Adjusting strain along [001] under uniaxial stress to reach a target minimum direct gap in Ta3NbO10 (Pm)

A series of PBE calculations in Quantum ESPRESSO 7.5 was undertaken to establish the strain along [001] under uniaxial stress at which the minimum direct gap of Ta3NbO10 (Pm) lies within 0.003 eV of 2.586 eV. It should be noted that results can be obtained only at 0, +0.5, +1 and +1.5 %.

The initial run was made at 0 % and produced 2.573 eV. The starting setting was the most extreme one available. Its value fell short of the target. Settings on the far side do not exist, so the search moved the other way. With +0.5 %, the value is 2.576 eV. As the last step did not go far enough, though in the right direction, the next setting was +1.5 %. It produced 2.656 eV. The target lies between the results at +0.5 % and +1.5 %, so the next run was made at +1 %, which lies between them. It gave 2.593 eV. The available settings do not permit a result within the tolerance. The results for +0.5 % and +1 %, which are adjacent, bracket the target of 2.586 eV without either falling inside the tolerance. The setting +1 % comes nearest, with 2.593 eV, and linear interpolation gives an estimate of about +0.79 % for the target.